Target: a static permittivity of 8.26 for NbCu3Se4 (P-43m), within 0.05, reached by adjusting the biaxial strain in the (001) plane. Method: PBEsol, in VASP. Calculations are available only at the following settings: -4.5, -3, -1.5 and 0 %.

At 0 %, the starting point, the calculation gives 8.09.

At the outer end of the range, the first run fell short of the target. This leaves one direction open, and the protocol continues with −3 %. The value obtained there is 8.69.

A straight line through the last two runs reaches the target at about −0.9 %. The nearest available setting is −1.5 %, which gives 8.36.

No available setting meets the target. The neighbouring settings −1.5 % and 0 % give results on either side of 8.26, yet both fall outside the tolerance. Of the two, −1.5 % comes closest at 8.36, and linear interpolation places the target at about −0.9 %.